## Control of the density of CdHgTeS (P3m1) by way of the biaxial strain in the (0001) plane

The task is to determine the biaxial strain in the (0001) plane that brings the density of CdHgTeS (P3m1) to 6.83 g/cm³ ± 0.02 g/cm³, by calculations with Stillinger-Weber in LAMMPS. Only the settings -2, -1, 0, +1 and +2 % can be computed.

At +2 %, the starting point, the result is 6.58 g/cm³.

So far the result is too low. It is known that stretching a crystal usually lowers its density. The search therefore moves to +1 %, which gives 6.66 g/cm³.

A straight line through the last two runs reaches the target at about -1.1 %. The nearest available setting is -1 %, which gives 6.82 g/cm³.

This is within the tolerance, and the search ends.